The question is at which strain along [100] under uniaxial stress the density of ZnPd (P4/mmm) reaches 10.41 g/cm³, within 0.01 g/cm³. I answered it with PBEsol calculations in VASP 6.6.1. The calculations can only be done at -2, -1, 0, +1 and +2 %. Any answer has to come from that set.

The first setting tried is 0 %, which gives 10.39 g/cm³.

The current value is too low, and stretching a crystal usually lowers its density. That makes -2 % the sensible next step. It gave 10.45 g/cm³.

From the last two runs, a linear estimate gives about -0.7 %. The next run is at -1 %, the closest setting available, and it gives 10.42 g/cm³.

That's within the tolerance, so the search is done.

All of the runs mentioned so far are collected here, oldest first:

| strain (%) | density (g/cm³) |
|---|---|
| 0 | 10.39 |
| -2 | 10.45 |
| -1 | 10.42 |